## Finding the strain along [001] under uniaxial stress that gives AlGa3O6 (Cm) the wanted band gap

The goal is a band gap of 2.39 eV for AlGa3O6 (Cm), within 0.01 eV. We change the strain along [001] under uniaxial stress and calculate the band gap with PBE+D3, using GPAW 26.7.0. The crystal structures were relaxed beforehand with another method, PBE. Pick the setting from this list: -0.75, 0, +0.75 and +1.5 %. Other values cannot be run.

At 0 %, the first run gives 2.36 eV. The result is below the target. To find the direction, we run at +0.75 %. This gives 2.33 eV. A linear estimate from the last two runs gives about −0.75 %. The nearest setting available is −0.75 %. There we get 2.39 eV. The result is within the tolerance. The search is done.